Goal: the biaxial strain in the (0001) plane at which the density of Cs2TiGe3O9 (P6_3/m) reaches 4.71 g/cm³, within 0.01 g/cm³. Calculations use PET-MAD-S 1.6 in UPET 0.3.1. Calculations can be done for -1.5, -0.75, 0, +0.75 and +1.5 % and for no other settings.

At 0 %, the first calculation gives 4.76 g/cm³. The value so far is too high. It is known that stretching a crystal usually lowers its density. So the next setting is +1.5 %. It gives 4.66 g/cm³.

The last two points on a straight line give about +0.75 % for the target. The run goes to +0.75 %, the nearest option, and gives 4.71 g/cm³. This is close enough. The search is complete after three runs.